**The biaxial strain in the (001) plane at which Mg3ZnO4 (Cmmm) attains a given minimum optical phonon frequency**

The question is at which biaxial strain in the (001) plane the minimum optical phonon frequency of Mg3ZnO4 (Cmmm) reaches 178.22 cm⁻¹, within 0.40 cm⁻¹. Calculations with rigid-ion Morse in LAMMPS 22 Jul 2025 provide the answer. Calculations are available only at -3, -2, -1 and 0 %, so the search is confined to these settings.

The first calculation, at 0 %, gives 170.16 cm⁻¹.

With the first run placed at one end of the range of settings and its result too low, the remaining candidates all lay on one side, and the following run, at -1 %, gave 173.44 cm⁻¹.

The straight line connecting the two latest results crosses the target at about -2.5 %, and the nearest available choice, -2 %, gives 176.15 cm⁻¹.

A linear estimate based on the two most recent runs places the target near -2.8 %, so the next calculation is made at -3 %, the closest available setting. It yields 178.20 cm⁻¹.

This is close enough to the target of 178.22 cm⁻¹, and the search ended after four runs.

All runs mentioned in the preceding account are summarized below in their original order.

\begin{tabular}{lr}
\hline
strain (\%) & min. optical phonon at Γ (cm⁻¹) \\
\hline
0 & 170.16 \\
-1 & 173.44 \\
-2 & 176.15 \\
-3 & 178.20 \\
\hline
\end{tabular}